Which of the films with (11-20) faces that contain phosphorus has the ionisation energy we need

Here is how I searched 8 films with (11-20) faces that contain phosphorus for an ionisation energy of 5.2 eV, to within 0.1 eV. Each candidate was calculated separately with PBEsol in VASP.

The table below lists the mean nearest-neighbour distance of each candidate, which I took from earlier calculations.

```
candidate       crystal structure                    film  mean nearest-neighbour distance (Å)
In2SbP(11-20)                 R3m                   6.6 Å                                2.609
Al2InP3(11-20)               P3m1                   4.0 Å                                2.332
ZnPbPN(11-20)                P3m1                   3.8 Å                                2.065
Al5As4P(11-20)                R3m                   8.0 Å                                2.409
Al3P2N(11-20)                P3m1                   7.2 Å                                2.090
Al2PN(11-20)                  R3m                   6.9 Å                                1.972
AlInSbP(11-20)                R3m                   8.4 Å                                2.501
GaInAsP(11-20)                  –  8 Å, As at the surface                                2.421
```

I chose with one rule in mind: for films with (11-20) faces that contain phosphorus, earlier results show the mean nearest-neighbour distance and the ionisation energy mostly move in opposite directions, so a larger mean nearest-neighbour distance points to a lower ionisation energy. I began with Al5As4P(11-20) and found an ionisation energy of 5.5 eV. The result exceeded the target, and a candidate with a larger mean nearest-neighbour distance was chosen, In2SbP(11-20) at 2.609 Å. This gave 4.9 eV. A straight line through the last two results puts the target at a mean nearest-neighbour distance of about 2.509 Å. Of the crystals left, AlInSbP(11-20) comes nearest (2.501 Å), and it gave 5.0 eV. Too low. Next I took GaInAsP(11-20), whose mean nearest-neighbour distance is smaller (2.421 Å), and got 5.2 eV. That makes this the crystal I was after, matching 5.2 eV closely enough.